We searched 9 crystals that contain sulfur for a crystal whose effective hole mass equals 0.33 mₑ to within 0.02 mₑ, calculating one candidate at a time with HLE17 in VASP 6.6.1. These calculations were performed on structures previously relaxed with r2SCAN.

Earlier calculations had given the band gap of every candidate. These values are collected in the following table.

```
candidate        band gap (eV)
Ga2CuAuS4 (I-4)            1.2
In2CuAuS4 (I-4)            0.6
GaInAu2S4 (I-4)            0.5
K2GaInS4 (I-4)             2.9
MgZnHgS3 (P3m1)            1.8
Na2GaInS4 (I-4)            3.0
AuCSN (R3m)                2.3
Li2GaInS4 (I-4)            3.3
Ca2MgS3 (P-3m1)            3.3
```

The choice was guided by earlier results for crystals that contain sulfur, in which a larger band gap mostly went with a larger effective hole mass. The first candidate was Li2GaInS4, for which the effective hole mass came out as 0.95 mₑ. The result was too high, so a crystal with a smaller band gap was chosen next: GaInAu2S4, with a band gap of 0.5 eV. It gave 0.32 mₑ. This value agreed with the target of 0.33 mₑ within the tolerance, and the crystal was taken as the one sought.